Using LDA in the unnamed code, we calculate the substitution energy of 9 gold-doped crystals one by one until we find a substitution energy of 8.704 eV within 0.100 eV.

From earlier calculations we have the following values of distance to the site's neighbours for the candidates.

\begin{tabular}{lrrr}
\hline
candidate & crystal structure & defect & mean distance to neighbours (Å) \\
\hline
Ni & fcc & Au-doped, cell of 27 atoms & 2.50 \\
MgSiO3 & R-3 & Au-doped, cell of 70 atoms & 2.23 \\
Al2CoCu & Cmmm & Au-doped, cell of 36 atoms & 2.51 \\
Ti2Ag & I4/mmm & Au-doped, cell of 27 atoms & 2.85 \\
HfMnO3 & R3c & Au-doped, cell of 40 atoms & 2.56 \\
AlCu & C2/m & Au-doped, cell of 30 atoms & 2.63 \\
LiAg7 & Fm-3m & Au-doped, cell of 32 atoms & 2.82 \\
CoNiCu2 & P4mm & Au-doped, −3.6\% biaxial strain in the (001) plane, cell of 36 atoms & 2.52 \\
Al6CuIrMo & I4mm & Au-doped, cell of 36 atoms & 2.58 \\
\hline
\end{tabular}

Among gold-doped crystals, a larger distance to the site's neighbours has so far mostly gone with a lower substitution energy. This guides the choice of the next candidate. The first calculation, for Au-doped AlCu, gives -0.100 eV. With the value too low, the next choice is Au-doped MgSiO3, which has a smaller distance to the site's neighbours of 2.23 Å and gives 8.677 eV. This is the crystal that meets the target of 8.704 eV, so the search is complete.